Search among crystals that contain tungsten for a target minimum direct gap

From a set of 9 crystals that contain tungsten, a crystal with a minimum direct gap of 1.33 eV, allowing a deviation of 0.02 eV, is to be found. Each candidate is calculated individually in VASP at the optB86b-vdW level. The crystal structures used here had been relaxed beforehand with PBE+D3(BJ). The following table gives the known mean atomic mass of every candidate.

```json
[
  {"candidate": "W4Se5S3", "structure": "P3m1", "mean atomic mass (u)": 102.20},
  {"candidate": "W4Te3Se5", "structure": "P3m1", "mean atomic mass (u)": 126.08},
  {"candidate": "W2TeS3", "structure": "Pmn2_1", "mean atomic mass (u)": 98.58},
  {"candidate": "WMoS4", "structure": "P-6m2", "mean atomic mass (u)": 68.01},
  {"candidate": "W2SeS3", "structure": "Pmm2", "mean atomic mass (u)": 90.47},
  {"candidate": "WSeS", "structure": "P-6m2", "mean atomic mass (u)": 98.29},
  {"candidate": "WMoSe4", "structure": "Pmma", "mean atomic mass (u)": 99.28},
  {"candidate": "WMo3S8", "structure": "Imm2", "mean atomic mass (u)": 60.68},
  {"candidate": "WMoSe3S", "structure": "P3m1", "mean atomic mass (u)": 91.46}
]
```

In earlier results for crystals that contain tungsten, the minimum direct gap is mostly smaller when the mean atomic mass is higher. The selection of candidates is based on this. The search starts with W4Te3Se5, which gives 1.01 eV. The last result falls short of the target. A candidate with a lower mean atomic mass is therefore calculated: WMoSe4 (Pmma) (99.28 u), which yields 1.06 eV. A lower mean atomic mass is sought in the next candidate because the last result lies below the target. This leads to W2SeS3, with 90.47 u, which gives 1.25 eV. This result is below the target, so a crystal with a lower mean atomic mass is taken next: WMoS4, whose mean atomic mass is 68.01 u. It gives 1.56 eV. The search was concluded without a match after four runs. Based on the results obtained and the rule used to guide the search, the sought crystal is expected to have a mean atomic mass between 68.01 u and 90.47 u, but none of the untried candidates falls within this range. The closest result was obtained for W2SeS3, with 1.25 eV.